Calculations with EAM in LAMMPS are run on one candidate at a time to find which of 11 crystals of space group Pmm2 that contain copper has a maximum zone-centre phonon frequency without LO shift of 303.0 cm⁻¹, within 4.0 cm⁻¹.

The table below shows the bulk modulus of every candidate, as known from earlier calculations.

```
candidate	bulk modulus (GPa)
Co5Cu3	151.7
Co3Ni3Cu2	163.2
CoCuAg2	127.5
ZrCu6W	101.0
CoCu3	135.5
Co4Ni5Cu3	168.3
Cu2AgAu	132.7
FeCo2Ni4Cu	163.8
CuPtMo2	128.2
FeNiCuPd	141.1
Cu4Ag3Pt	122.4
```

Earlier results for crystals of space group Pmm2 that contain copper show that those with a higher bulk modulus mostly have a higher maximum zone-centre phonon frequency without LO shift, and this guided the choice of candidates. A first calculation, for Co4Ni5Cu3, returns 310.2 cm⁻¹. Being above the target, this calls for a lower bulk modulus. The next candidate is therefore FeCo2Ni4Cu, whose bulk modulus of 163.8 GPa leads to 311.6 cm⁻¹. With FeCo2Ni4Cu, the result moved the wrong way despite the rule of thumb, so other factors besides the bulk modulus play a part. The search is continued. To bring the value down, the search turns to Co3Ni3Cu2, which has a lower bulk modulus of 163.2 GPa. Its result is 313.5 cm⁻¹. Contrary to the rule of thumb, Co3Ni3Cu2 took the value further from the target. The bulk modulus evidently does not decide the outcome by itself, and the search goes on. Since the value lies above the target, the search moves to a lower bulk modulus and takes Co5Cu3 (151.7 GPa), which yields 302.8 cm⁻¹. This crystal is the one that was looked for, and the search stopped here.